Here the question was which of 9 crystals of space group P-6m2 reaches a transverse speed of sound of 2.18 km/s, to within 0.05 km/s. The candidates were done one after another with PET-OMat-S+D3(BJ) in UPET 0.3.1. Earlier calculations give the volume per atom for every candidate, listed here:

| candidate | volume per atom (Å³) |
|---|---|
| SrScGeH | 20.23 |
| La2Se2S | 33.91 |
| Sc5GaN6 | 12.96 |
| CsZnAs | 30.46 |
| CsZnSb | 35.81 |
| LaScO3 | 18.56 |
| LaLuO3 | 19.71 |
| CsZnP | 27.88 |
| Cs2V2I3Br3 | 35.51 |

For crystals of space group P-6m2, earlier results suggest a trend: the volume per atom and the transverse speed of sound tend to move in opposite directions, so those with a larger volume per atom mostly have a lower transverse speed of sound. This guides which one to pick. For the first run I took LaLuO3, and the result is 2.33 km/s. This is more than the target, which points toward a larger volume per atom. CsZnP, with 27.88 Å³, gives 2.15 km/s. That is close enough to 2.18 km/s, so the search stops with this crystal.